## Tuning the ionisation energy of C (P6_3/mmc) through the thickness of a hydrogen-capped film with (10-11) faces

This search aims to find the thickness of a hydrogen-capped film with (10-11) faces at which C (P6_3/mmc) attains an ionisation energy of 3.27 eV, to within 0.05 eV, using PBE calculations in VASP 6.6.1. Because the runs could be performed only at 4.8, 8.7, 12.5 and 16.4 Å, the search for the wanted value is restricted to these settings.

The first run, at 12.5 Å, gives 3.06 eV. This is too low, and a single run does not show which way to go, so a second run is made at 16.4 Å. It gives 2.96 eV.

The last step went the wrong way, so the next run is at 8.7 Å, on the other side. It gives 3.28 eV. The value is therefore acceptable, and the search concludes after three runs in total.

Taken together, the runs form the sequence shown in the table below, from first to last.

```
thickness (Å),ionisation energy (eV)
12.5,3.06
16.4,2.96
8.7,3.28
```